For NbS2Cl2 (C2/m), the goal is an effective hole mass of 2.02 mₑ within 0.01 mₑ, and PBE+D3(BJ) calculations in GPAW are used to find the strain along [001] under uniaxial stress that achieves it. Only the settings -3.6, -2.4, -1.2 and 0 % were available for the calculations, and any answer must be drawn from them.

We begin at 0 %, which yields 2.12 mₑ. With the first run at a limit of the range and its value too high, the search could move in one direction only. It turned next to -1.2 %, and the result was 2.06 mₑ. Drawing a straight line through the last two results places the target near -2.0 %. The run at -2.4 %, the nearest possible setting, gives 1.99 mₑ. The search ended without a match. The target of 2.02 mₑ lies between the results for -2.4 % and -1.2 %, which are adjacent among the available settings, yet both miss it by more than the tolerance. The nearest result is 1.99 mₑ, for -2.4 %, and linear interpolation places the target at about -1.9 %.